Picking one of the crystals of space group R3m by its minimum optical phonon frequency

I searched 14 crystals of space group R3m for one with a minimum optical phonon frequency of 59 cm⁻¹, allowing 4 cm⁻¹ either way. The minimum optical phonon frequency of each candidate came from a separate PET-OMat-S calculation in UPET 0.3.1. Previous calculations provide the bulk modulus of all candidates, as follows:

```
candidate   bulk modulus (GPa)
MgCd3HgS5                52.92
Al2Ga3P4N                83.05
GaBN2                   226.60
ZrHfWMo3                193.63
HfVN2                   175.85
Ga5SbAs4                 55.41
Ga3InBAs5                62.27
Cd5TeSe2S2               44.68
Ga7Sb6P                  46.49
Al2CoCu2                120.38
AlGa4P3N2                96.05
YZnFeO4                 143.90
Al2CuAg                 101.45
TiNbAl3Ni3              139.40
```

Earlier results for crystals of space group R3m show that those with a higher bulk modulus mostly have a higher minimum optical phonon frequency. That gives a sensible way to choose which candidate to try. I started with ZrHfWMo3, which gives 126 cm⁻¹. The result is above the target. I therefore moved to a crystal with a lower bulk modulus, namely TiNbAl3Ni3 (139.40 GPa), which gives 83 cm⁻¹. The last two results, joined by a straight line, reach the target at a bulk modulus near 109.13 GPa. Al2CuAg is the nearest remaining candidate, at 101.45 GPa, and comes out at 68 cm⁻¹. A straight line through the last two results puts the target at a bulk modulus of about 78.68 GPa. Of the crystals left, Al2Ga3P4N comes nearest (83.05 GPa), and it gives 58 cm⁻¹. This crystal is the answer, since its result is within the tolerance of the target.